### Search among crystals of three elements for a specified density

Which of 12 crystals of three elements has a density of 4.29 g/cm³, to within 0.10 g/cm³? Candidates are calculated one after another with rev-vdW-DF2 in VASP.

The table below gives the known mean atomic mass for every candidate.

| candidate | mean atomic mass (u) |
|---|---|
| Tl2ICl (Amm2) | 143 |
| PdIBr (R3m) | 104 |
| IClF6 (Cm) | 35 |
| TaSiC2 (R3m) | 58 |
| TiPbSe3 (R3m) | 98 |
| BSbN2 (Pmma) | 40 |
| B8SbN7 (Fmm2) | 19 |
| Sc2Ge2S5 (P-3m1) | 44 |
| NbSnS4 (C2/m) | 57 |
| LiPO2 (P4mm) | 17 |
| Ti4Te7S (P3m1) | 93 |
| Ni2SeS (P4mm) | 57 |

The search is guided by earlier results for crystals of three elements: in these, a higher mean atomic mass is mostly accompanied by a higher density.

Calculated first, B8SbN7 gives a density of 3.04 g/cm³. Too low. The search turns to Sc2Ge2S5, whose mean atomic mass of 44 u is higher, and finds 3.53 g/cm³. The straight line defined by the last two results meets the target at a mean atomic mass of approximately 83 u. The next calculation is therefore for Ti4Te7S, whose mean atomic mass of 93 u is the closest available, and it gives 5.91 g/cm³. A linear estimate from the two most recent results places the target near a mean atomic mass of 60 u. The closest remaining candidate is TaSiC2 (58 u), which yields 7.60 g/cm³. For TaSiC2 the value moved in the wrong direction. This indicates that the mean atomic mass does not fully determine the result, and the search goes on. With the value too high, NbSnS4 is chosen next for its lower mean atomic mass of 57 u. The calculation returns 4.35 g/cm³. This lies within the tolerance around the target of 4.29 g/cm³, so this crystal is the one sought. The search required five runs.